This record addresses the following question: which of 13 crystals of two elements has a longitudinal speed of sound of 5.399 km/s, within 0.080 km/s? The longitudinal speed of sound is calculated for one candidate at a time with SevenNet-l3i5 in SevenNet. The mean atomic mass, known for all candidates, is given in the table below.

| candidate | structure | mean atomic mass (u) |
|---|---|---|
| TiMo7 | Cmmm | 89.94 |
| Co5Rh | C2/m | 66.26 |
| NiSi2 | fluorite | 38.29 |
| ZrCo3 | Cu3Au type | 67.01 |
| Co2Ir | Immm | 103.36 |
| ScRu | CsCl type | 73.01 |
| HfCo3 | Cu3Au type | 88.82 |
| MgO | rock salt | 20.15 |
| CrNi4 | I4/m | 57.35 |
| NbMo3 | Fm-3m | 95.19 |
| AlPt2 | P6_3/mmc | 139.05 |
| Ni3Pd | Cu3Au type | 70.62 |
| Mo3Si | Pm-3n | 78.98 |

The search draws on a tendency seen in earlier results for crystals of two elements, where those with a higher mean atomic mass mostly have a lower longitudinal speed of sound. AlPt2 is taken first. Its longitudinal speed of sound comes out as 3.910 km/s. This result is too low. A crystal with a lower mean atomic mass is therefore next. This is Co2Ir, with a mean atomic mass of 103.36 u. It gives 5.182 km/s. The straight line through the two most recent results reaches the target at a mean atomic mass of about 97.27 u. NbMo3, whose mean atomic mass of 95.19 u is nearest, yields 5.438 km/s. With this result the target of 5.399 km/s is met within the tolerance, and this crystal is therefore the answer.